At what biaxial strain in the (11-20) plane does the band gap of WO3 (P6/mmm) reach 0.628 eV, within 0.006 eV? Calculations with MS-B86bl in VASP answer this question. Calculations can be run only at the settings -2.4, -1.2, 0, +1.2 and +2.4 %.

Starting at 0 %, we obtain 0.727 eV. The first result is too high. A second run at +1.2 % is needed to see the trend, and it gives 0.679 eV.

A straight line through the last two runs reaches the target at about +2.5 %. The nearest available setting is +2.4 %, and it gives 0.631 eV. The result falls within the tolerance around the target. The search is complete after three runs.